Among 12 films with (100) faces, one with an ionisation energy of 7.89 eV, within 0.10 eV, is to be found. Candidates are calculated one at a time with WC in GPAW 26.7.0. Relaxation of the structures was done earlier, with r2SCAN, a different method.

Earlier calculations give the following values of band gap for the candidates.

```
candidate,crystal structure,film,band gap (eV)
SiGeO4(100),Cmmm,9.1 Å,2.5
Ga2In3As5(100),Imm2,6.3 Å,0.5
PbSbS2Br(100),C2/m,6.8 Å,0.2
GaAlN2(100),Pca2_1,13.6 Å,2.2
Pb4Te3S(100),C2/m,21.8 Å,0.7
Al2InSb3(100),I-4m2,11.1 Å,0.5
ZnCd2SeS2(100),I-4m2,8.1 Å,1.5
MgHg2Te3(100),I-4m2,9.2 Å,1.0
Ga2InAs2P(100),Imm2,8.1 Å,1.1
GaTlSe2(100),I4/mcm,8.0 Å,0.8
BaH2(100),Pnma,9.9 Å,2.6
TiO2(100),rutile,4.6 Å,3.2
```

Previous results for films with (100) faces indicate that a larger band gap mostly comes with a higher ionisation energy. Candidates were chosen with this in mind.

SiGeO4(100) is calculated first. Its ionisation energy comes out as 7.76 eV.

To bring the result up, BaH2(100) is calculated next, with a larger band gap of 2.6 eV. It gives 4.71 eV.

Contrary to the rule of thumb, the value for BaH2(100) lies further from the target. Evidently more than the band gap matters. The search proceeds. To bring the result up, TiO2(100) is calculated next, with a larger band gap of 3.2 eV. It gives 7.95 eV.

This crystal is the one sought, and the search ends.